Which of 13 crystals of three elements has a minimum optical phonon frequency of 33 cm⁻¹, within 6 cm⁻¹? We calculate the minimum optical phonon frequency for one candidate at a time, with LDA in SIESTA 5.4.2.

For each candidate, the volume per atom from earlier calculations is listed below.

| candidate | structure | volume per atom (Å³) |
|---|---|---|
| Zn3CdCl8 | R-3m | 20.77 |
| TaBO4 | I4_1/amd | 8.61 |
| Li2PdH4 | I4/mmm | 8.69 |
| ZrHf3O8 | P-42m | 10.65 |
| Al2CoRu | P4/mmm | 12.02 |
| NaLi5P2 | P3m1 | 15.43 |
| MgPbSe2 | R-3m | 24.12 |
| TiNiSi4 | R-3m | 14.19 |
| Zn3CdO4 | P-43m | 12.38 |
| LiSiPb | P6_3/mmc | 20.45 |
| GeBi2Te4 | R-3m | 31.22 |
| GeTeSe | P3m1 | 24.18 |
| NiCu2Ag | P4/mmm | 12.00 |

For crystals of three elements, earlier results link a larger volume per atom mostly to a lower minimum optical phonon frequency. The next candidate is chosen accordingly. Starting with NiCu2Ag, we obtain a minimum optical phonon frequency of 135 cm⁻¹. Too high. We move to a larger volume per atom and take GeTeSe (24.18 Å³), which gives 73 cm⁻¹. The result is above the target, so the next candidate has a larger volume per atom. GeBi2Te4, at 31.22 Å³, gives 35 cm⁻¹. The target of 33 cm⁻¹ is met, and the search ends with this crystal.